Using PBEsol in the unnamed code, we search for the share of In replaced by Al that gives ScIn3O6 (R3) a lattice parameter a of 5.1232 Å, within 0.0300 Å. At settings other than 0, 33.3, 66.7 and 100 %, no runs could be done.

The search begins at 33.3 %, and the result there is 5.2896 Å. This is too high, and one run does not show which way to go, so a second run is made at 0 %. It gives 5.4567 Å. A straight line through the last two runs reaches the target at about 66 %. The nearest available setting is 66.7 %, which gives 5.1053 Å. The difference from the target is within the tolerance, and the search was complete after three runs.